I wanted to find, among 12 crystals of space group R3m that contain phosphorus, one with an effective hole mass of 0.15 mₑ give or take 0.02 mₑ. Each candidate was calculated in turn with PBE in GPAW. The table below lists the minimum direct gap of every candidate, as known from earlier calculations.

```
candidate  minimum direct gap (eV)
Li4CuAgP2                     0.63
Li2ZnCdP2                     0.87
Y2MgP2Br2                     1.32
AlGa3SbP3                     0.54
AlInP2                        1.45
HfZnP2                        1.53
AlBP2                         1.43
Al3In2P5                      1.62
AlGa3AsP3                     1.35
B2PN                          1.34
Al2AsP                        2.09
Li2Zn2AsP                     0.92
```

I chose the next candidate using a trend from earlier results: for crystals of space group R3m that contain phosphorus, a larger minimum direct gap mostly means a larger effective hole mass.

For HfZnP2, my first candidate, the effective hole mass is 0.58 mₑ.

With the value too high, the next candidate is Y2MgP2Br2, with a smaller minimum direct gap (1.32 eV). It yields 1.78 mₑ.

That result for Y2MgP2Br2 goes against the trend, so the minimum direct gap alone doesn't decide it. I continued from this point. With the value too high, the next candidate is AlGa3SbP3, with a smaller minimum direct gap (0.54 eV). It yields 0.16 mₑ.

So this crystal is the answer, after three runs.